A search over biaxial strain in the (001) plane for a given density in FeNi (P4/mmm)

The question is at which biaxial strain in the (001) plane the density of FeNi (P4/mmm) reaches 8.48 g/cm³, to within 0.01 g/cm³. We answer it by calculation with rSCAN in VASP. We should keep in mind that runs can only be made at the following settings: -1, 0, +1 and +2 %.

We begin at 0 % and obtain 8.56 g/cm³. The value so far is too high. Since stretching a crystal usually lowers its density, the next setting should lie on the side this indicates, and so we take +2 %, which gives 8.39 g/cm³. A straight line through the last two runs reaches the target at about +0.9 %. The nearest available setting is +1 %, and it gives 8.48 g/cm³. That lies within the tolerance of the target, so the search ends here.